Finding the pressure at which BaClF (P4/nmm) reaches a target mean nearest-neighbour distance

At what pressure does BaClF (P4/nmm) reach a mean nearest-neighbour distance of 2.81 Å, within 0.01 Å? Calculations with PBE in CP2K can answer that, as follows. The set of settings is fixed at 0, 1.5, 3 and 4.5 GPa, and runs outside that set are not possible.

Starting at 0 GPa, the calculation gives 2.87 Å. Here it helps to recall that pressure usually brings the atoms closer together. The value is currently too high, so the next run uses 3 GPa and gives 2.81 Å. This result is close enough to 2.81 Å, and the search ends after two runs.